Out of 11 crystals of three elements, we want the one with a longitudinal speed of sound of 4.677 km/s, within 0.200 km/s. Candidates are calculated in turn with MACE-MPA-0, using MACE. Here is the mean atomic mass of every candidate, which we know beforehand.

| candidate | structure | mean atomic mass (u) |
|---|---|---|
| TaNb2N5 | Cmc2_1 | 55 |
| Ca4ZnO5 | I4/mmm | 31 |
| Nb4C3N | Fmm2 | 53 |
| LuScO3 | R3 | 54 |
| HfWO5 | Pmn2_1 | 63 |
| CsSnCl3 | cubic perovskite | 72 |
| NiCu2Ag | P4/mmm | 73 |
| CdTeO4 | Pmn2_1 | 51 |
| CoAgRu2 | P6/mmm | 92 |
| ZrCo6Si6 | P6/mmm | 47 |
| Al3CoNi | Imm2 | 40 |

For crystals of three elements, earlier results point to a pattern: when the mean atomic mass is higher, the longitudinal speed of sound is mostly lower. We choose candidates with that in mind.

First up is ZrCo6Si6, which gives 7.273 km/s.

Too high, which points to a higher mean atomic mass. NiCu2Ag, at 73 u, gives 4.574 km/s.

That is close enough to 4.677 km/s. This crystal is the answer, and the search took two runs.